A target minimum direct gap among crystals that contain yttrium

This search covers 10 crystals that contain yttrium. The goal is a minimum direct gap of 4.503 eV, within 0.100 eV. Each candidate is calculated in turn with RPBE in Quantum ESPRESSO 7.5. The input structures had been relaxed with PBEsol. The mean atomic masses of all candidates are known in advance. They are shown below.

```
candidate  structure  mean atomic mass (u)
Y2ScInN4        C2/m                 49.20
YVO4        I4_1/amd                 33.97
Y2ScAlN4         R3m                 38.22
YTaO4           P2/c                 55.64
YSc2InN4        R-3m                 43.71
YGa3N4         P-43m                 44.26
Y2ScGaN4         R3m                 43.56
Y2O3            Pbcn                 45.16
YScAlN3         Imm2                 33.81
YV2BiO8          I-4                 43.98
```

The choice of candidate relies on earlier results for crystals that contain yttrium. In those results, the minimum direct gap is mostly larger where the mean atomic mass is higher.

The search starts with YScAlN3. The result is 1.173 eV.

The result is below the target. The next candidate should have a higher mean atomic mass. That is Y2ScInN4, at 49.20 u, which gives 1.492 eV.

The value is too low. The next crystal, YTaO4, has a higher mean atomic mass of 55.64 u. The result is 4.537 eV.

This matches the target of 4.503 eV within the tolerance. The search ends with this crystal.